**Finding the biaxial strain in the (100) plane that gives WSeS (Cm) a chosen volume per atom**

The biaxial strain in the (100) plane is varied for WSeS (Cm). The aim is a volume per atom of 18.39 Å³, with a tolerance of 0.05 Å³. Tblite computes each run with GFN1-xTB. The available settings are -1.6, -0.8, 0, +0.8 and +1.6 %. No others can be used.

At -1.6 %, the first run yields 17.41 Å³.

The value so far is too low. We know that stretching a crystal usually gives it more volume. The next setting is therefore 0 %. It gives 17.90 Å³.

The linear estimate from the last two runs is about +1.60 %. We run the nearest setting, +1.6 %. The result is 18.38 Å³.

This is within the tolerance. The search ends.